The aim is to find the biaxial strain in the (010) plane that brings the minimum direct gap of Al2Ga2SbAs2P (Aem2) to 1.49 eV, within 0.03 eV. Each run is an HSE06 calculation in VASP. Structural relaxation was done beforehand, with r2SCAN. For reference, the available settings are -4.5, -3, -1.5 and 0 %, and no others.

The search starts at −4.5 %, with a result of 0.73 eV.

Since the first run already used the outermost setting and fell short, only one side of the range is left to try. With −1.5 %, the value comes out at 1.40 eV.

Continuing in the same direction, the next run is at 0 %, with a result of 1.56 eV.

The search stops here with no setting found. The target of 1.49 eV falls between the results for the neighbouring settings −1.5 % and 0 %, but both miss the tolerance. The closest result is 1.56 eV, for 0 %. Between them, a straight line reaches the target at about −0.7 %.

Each run mentioned above is listed here, from first to last.

```
strain (%)	minimum direct gap (eV)
-4.5	0.73
-1.5	1.40
0	1.56
```